## Finding a crystal with a chosen transverse speed of sound among crystals of space group Pm

This section records a search among 10 crystals of space group Pm for one with a transverse speed of sound of 1.544 km/s, with a tolerance of 0.040 km/s. Candidates are calculated one after another with SevenNet-l3i5 using SevenNet 0.13.0. Earlier calculations provide the volume per atom of every candidate, as listed in the following table.

```
candidate    volume per atom (Å³)
MgZn5Cd2O8                 13.418
Ni6Ir2Si7Ge                12.989
CoPdPt2Si4                 14.388
InCu2Ag                    15.952
AlGa3PN3                   13.320
Hf2NiPtSi4                 16.301
Mg3CdNi2Te6                29.997
ZnCd3Te2SeS                30.232
Mn3FeAs4                   14.115
Ni2Pd2Si3Ge                14.050
```

In earlier results for crystals of space group Pm, a lower transverse speed of sound was mostly found where the volume per atom was larger. This relation, limited to crystals of space group Pm, is used to select candidates.

For Mn3FeAs4, the first candidate, the transverse speed of sound comes out at 2.536 km/s.

This is too high, so the next candidate has a larger volume per atom: Mg3CdNi2Te6, with 29.997 Å³. It gives 1.544 km/s.

The crystal sought has therefore been found, after two runs.